**Biaxial strain in the (0001) plane as a control on the mean nearest-neighbour distance of C (P6_3/mmc)**

We sought the biaxial strain in the (0001) plane at which the mean nearest-neighbour distance of C (P6_3/mmc) reached 1.4121 Å to within 0.0020 Å, using LDA calculations in GPAW. The available runs covered 0, +1, +2 and +3 % and no other settings.

The search began at +2 %, with a result of 1.4406 Å.

The value was too high. Since stretching a crystal usually moves its atoms apart, the next run used 0 %, which gave 1.4124 Å.

This met the target of 1.4121 Å within the tolerance after two runs in total.